Starting from 8 crystals of space group P6_3mc, candidates were calculated one by one with PET-OMat-S+D3(BJ) in UPET to find one with a Debye temperature of 242 K, within 5 K.

Values of the volume per atom were available from earlier calculations for all candidates. They are collected in the table below.

| candidate | volume per atom (Å³) |
|---|---|
| Ga2InAs3 | 24.837 |
| Ga2InP3 | 21.951 |
| Ga2InSb3 | 30.896 |
| VInC2 | 13.788 |
| NbInC2 | 15.355 |
| NbGaC2 | 13.509 |
| In3As2P | 27.560 |
| TaInC2 | 15.271 |

Earlier results for crystals of space group P6_3mc showed that those with a larger volume per atom mostly had a lower Debye temperature. This guided the choice of candidates.

The search started from Ga2InSb3, which gave 217 K. Since the value was too low, Ga2InAs3 was calculated next, as its volume per atom of 24.837 Å³ was smaller. The result was 272 K. From the last two results, a straight line pointed to a volume per atom of about 28.142 Å³. The remaining crystal closest to this was In3As2P, with 27.560 Å³. Its result was 245 K. The search ended here, since this crystal was the one being looked for.